At which biaxial strain in the (110) plane does MnAlCo2 (Heusler) have an in-plane stress of 2.69 GPa? We accept a deviation of 0.60 GPa. The calculations use MACE-MPA-0 in MACE. Only the settings -1.6, -0.8, +0.8 and +1.6 % can be used for the runs.

The first run is at +1.6 %. It gives 5.68 GPa.
The value so far is too high. Since more stretching needs more tensile stress, we move to +0.8 %. It gives 2.98 GPa.
This is close enough to 2.69 GPa. We stop after two runs.